Searching crystals that contain aluminium for a given minimum direct gap

This section looks for one among 11 crystals that contain aluminium with a minimum direct gap of 4.10 eV, within 0.20 eV. Candidates are calculated one at a time with WC in Quantum ESPRESSO 7.5. The structures used here come from an earlier relaxation with r2SCAN. For each candidate, the known mean atomic mass is listed below.

```
candidate                 mean atomic mass (u)
AlBN2 (P3m1)                             16.45
KAlC2O6 (R-3)                            18.61
AlGaInP3 (P3m1)                          50.74
YAlO3 (cubic perovskite)                 32.78
TaNbAl2O8 (P2)                           37.98
TaAl2BiO8 (P2)                           47.66
LaScAl2O6 (P-3m1)                        33.38
ScAl2InN4 (P4mm)                         33.72
LaSc2AlO6 (R3)                           35.18
AlGaO3 (R3c)                             28.94
BaAl2SnO6 (I-42m)                        40.60
```

The choice is guided by earlier results. For crystals that contain aluminium, those with a higher mean atomic mass mostly show a smaller minimum direct gap.

First, BaAl2SnO6 is calculated. The result is 0.85 eV. This falls short of the target. The next crystal, KAlC2O6, has a lower mean atomic mass of 18.61 u. Its result is 5.02 eV. This is too high. So the next candidate should have a higher mean atomic mass. It is AlGaO3, with a mean atomic mass of 28.94 u. It gives 4.02 eV. That matches the target. No further crystal needs to be checked.